The task is to find, among 9 films that contain gadolinium, a crystal with a surface energy of 0.75 J/m², to within 0.04 J/m². Each candidate is calculated separately with SevenNet-0 in SevenNet. We start from values found in earlier calculations. The following table gives the mean nearest-neighbour distance for each candidate.

\begin{tabular}{lrrr}
\hline
candidate & crystal structure & film & mean nearest-neighbour distance (Å) \\
\hline
GdN(001) & rock salt & 14.8 Å & 2.3961 \\
Gd2SeO2(10-11) & P-3m1 & 6.0 Å & 2.3086 \\
NaGdSeS(11-20) & R3m & 8.1 Å & 2.7306 \\
KGdS2(11-20) & R-3m & 4.0 Å & 2.7509 \\
GdB12(001) & Fm-3m & 11.2 Å & 1.7536 \\
GdPd2P2(100) & I4/mmm & 4.1 Å & 2.4590 \\
GdGaO3(001) & C2/m & 17.3 Å & 1.9666 \\
GdYN2(110) & P4/mmm & 9.8 Å & 2.3733 \\
Gd2O3(0001) & P-3m1 & 5.8 Å & 2.3241 \\
\hline
\end{tabular}

Among films that contain gadolinium, a larger mean nearest-neighbour distance has mostly gone with a lower surface energy in earlier results. This helps us decide which candidate to try.

Our first calculation is for GdGaO3(001). The surface energy is 1.63 J/m². Too high. To bring the value down, we move to a larger mean nearest-neighbour distance. The next candidate is GdN(001) with 2.3961 Å, and it gives 0.73 J/m². That is close enough to 0.75 J/m², and the search ends with this crystal.